**Screening crystals of space group P-6m2 for a target volume per atom**

The question here is which of 13 crystals of space group P-6m2 has a volume per atom of 15.662 Å³, within 0.700 Å³. The volume per atom is calculated one candidate at a time with PET-MAD-S 1.6+D3(BJ) in UPET.

Each candidate's mean atomic mass, which is known beforehand, is given below.

| candidate | mean atomic mass (u) |
|---|---|
| B4AsN3 | 20.02 |
| ScAlN2 | 24.99 |
| WMo3Se8 | 91.95 |
| InTe | 121.21 |
| Y5AlAs6 | 76.75 |
| Lu2BeP2S | 75.49 |
| Al4B4Sb3AsN4 | 40.46 |
| GaInS2 | 62.17 |
| AlBN2 | 16.45 |
| HfGaP2F | 65.83 |
| Ga4Se3S | 68.48 |
| KSrCO3F | 29.39 |
| Al2TeSe | 65.13 |

Since earlier results for crystals of space group P-6m2 show that a higher mean atomic mass mostly goes with a larger volume per atom, the mean atomic mass serves as a guide in this search. Starting with Y5AlAs6, we obtain a volume per atom of 28.761 Å³. That is above the target, so we choose B4AsN3, whose mean atomic mass of 20.02 u is lower. It gives 11.905 Å³. Following a straight line through the last two results, the target should lie near a mean atomic mass of 32.66 u. The closest remaining candidate, KSrCO3F at 29.39 u, gives 15.771 Å³. It matches the target of 15.662 Å³ within the tolerance, and the search stops after three runs.